This section asks one question. What thickness of a film with (10-10) faces gives GaAs (wurtzite) an electron affinity of 3.74 eV, within 0.01 eV? Runs with r2SCAN in the unnamed code settle it. The calculations can be done at 7, 10.5, 14 and 17.5 Å only.

We start at 14 Å. The result is 3.84 eV. This lies above the target. To learn which way to go, a second run follows at 17.5 Å. It yields 3.90 eV. That step made things worse. The next run is on the other side, at 7 Å, and gives 3.74 eV. The result lies within the tolerance. No further runs are needed.

All runs described above are listed here in order.

```json
[
  {"thickness (Å)": 14, "electron affinity (eV)": 3.84},
  {"thickness (Å)": 17.5, "electron affinity (eV)": 3.90},
  {"thickness (Å)": 7, "electron affinity (eV)": 3.74}
]
```